Runs with PBE+D3(BJ)-ATM in the unnamed code determine at which strain along [0001] under uniaxial stress the mean nearest-neighbour distance of KSrCO3F (P-6m2) comes to 1.863 Å, within 0.002 Å. Only the settings 0, +1.5, +3 and +4.5 % are accessible to the calculations.

At +1.5 %, the first run yields 1.849 Å. The current value is too low, and stretching a crystal usually moves its atoms apart. The search therefore moves to +3 %, which yields 1.863 Å. At +3 %, with 1.863 Å, the target is met. In total, two runs were needed.